# WSiGe (Cmcm): strain along [100] under uniaxial stress required for a given volume per atom

Objective: a volume per atom of 14.06 Å³ ± 0.02 Å³ for WSiGe (Cmcm), reached by adjusting the strain along [100] under uniaxial stress. Method: PET-OMAD-S, run in UPET. Calculations are restricted to the settings -1.6, -0.8, 0, +0.8 and +1.6 %.

Starting at 0 %, the result is 14.15 Å³. Status: the value is too high. It is known that stretching a crystal usually gives it more volume. Setting −1.6 % lies on the side this indicates, and its result is 13.99 Å³. By a linear estimate the target lies at about −0.90 %. The nearest setting, −0.8 %, is run next and gives 14.07 Å³. This is within tolerance of the target, and the search ends.